### A search of crystals that contain hafnium for a specified effective hole mass

We sought, among 14 crystals that contain hafnium, a crystal with an effective hole mass of 1.835 mₑ to within 0.060 mₑ. Candidates were calculated one after another with PBEsol using SIESTA. Prior to these calculations, the geometries were relaxed with PBE.

Values of the band gap from earlier calculations are collected for all candidates in the following table.

| candidate | structure | band gap (eV) |
|---|---|---|
| Hf3Ge3N8 | P-6 | 1.3 |
| Ca4HfO6 | R-3c | 3.6 |
| RbLaZrHfO6 | Cm | 3.1 |
| HfTiS4 | Pc | 0.5 |
| Sr2HfTiO6 | Pmm2 | 2.5 |
| SrCaHf2O6 | I-42m | 4.1 |
| RbLaZrHfO6 | Amm2 | 3.1 |
| Zr3HfO8 | Immm | 3.4 |
| Hf5GeN8 | I-4 | 1.7 |
| Zr6HfGeO16 | C2 | 4.0 |
| Zr3HfS8 | I-42m | 0.8 |
| RbLaHf2O6 | Amm2 | 3.3 |
| HfZnO3 | R3c | 3.5 |
| Hf3Si3N8 | R3 | 2.6 |

Earlier results for crystals that contain hafnium show that those with a larger band gap mostly have a larger effective hole mass. This trend was used to guide the choice among the candidates. The search started with Zr6HfGeO16, whose effective hole mass comes out as 2.132 mₑ. Since the result is too high, RbLaHf2O6, whose band gap is smaller at 3.3 eV, was calculated next, giving 1.341 mₑ. Linear estimation from the two most recent results points to a band gap of about 3.7 eV. Among the remaining crystals, Ca4HfO6, with 3.6 eV, is closest and gave 1.803 mₑ. This agrees with the target of 1.835 mₑ within the tolerance, so this crystal is the one sought, identified after three runs.